**Tuning the strain normal to the plane of ScHf2Nb (Pmm2) by biaxial strain in the (001) plane**

This study addressed the biaxial strain in the (001) plane required for a strain normal to the plane of 0.7 % in ScHf2Nb (Pmm2), within 0.1 %. The strain normal to the plane was calculated with PBE using VASP 6.6.1. Only the settings -1.5, -0.75, +0.75 and +1.5 % were available for the calculations.

A first calculation was performed at +1.5 % and yielded −1.3 %. The value obtained so far was too low. Since a crystal that is stretched in a plane usually gets thinner across it, the search moved to −0.75 %, which gave 0.7 %. The result was accordingly accepted as matching the target of 0.7 %, and the search was stopped.